Among 9 crystals that contain lanthanum, the crystal with a bulk modulus of 50.2 GPa, within 3.0 GPa, was searched for by calculating candidates individually with PBE in VASP 6.6.1. The table below gives the formation energy of every candidate as known from previous calculations.

```
candidate   structure  formation energy (eV/atom)
LaIn3      Cu3Au type                      -0.494
LaYScAlO6          R3                      -3.394
La2Be3P4        P-6m2                      -0.684
NaLaBiI        P4/mmm                      -1.086
La2O3           P-3m1                      -3.447
LaPt2Sn        P4/mmm                      -0.744
La2CdS4        spinel                      -1.658
LaY2ScO6           R3                      -3.508
LaLuF6           P2/m                      -4.083
```

For crystals that contain lanthanum, previous calculations indicate that those with a higher formation energy mostly have a lower bulk modulus, and the next candidate was chosen on this basis.

1. The search started with LaYScAlO6, yielding 153.5 GPa.
2. The result lies above the target. The next candidate, LaIn3, has a higher formation energy (-0.494 eV/atom) and gave 50.0 GPa.

As the value lies within the tolerance, this is the crystal sought, found after two runs.